For ZrC (rock salt), we search for the share of Zr replaced by Nb that gives a volume per atom of 12.828 Å³, with a tolerance of 0.200 Å³. The calculations use PET-MAD-S 1.6 in UPET 0.3.1. You can pick from 0, 33.3, 66.7 and 100 %, and no other settings are possible for the runs.

We start at 0 % and get 13.176 Å³. The first run used the setting at one end of the range, and its result was already too high. That leaves only the settings on one side, so the next run uses 66.7 %, which gives 11.778 Å³. Since the target falls between the runs at 0 % and 66.7 %, the next run is at 33.3 %, between the two. The result is 12.375 Å³. Between 0 % and 33.3 % there is no further setting to try, and neither of them lands within the tolerance of the target. Of the two, 0 % comes closest with 13.176 Å³. If we draw a straight line between the results, 12.828 Å³ is reached at about 14 %.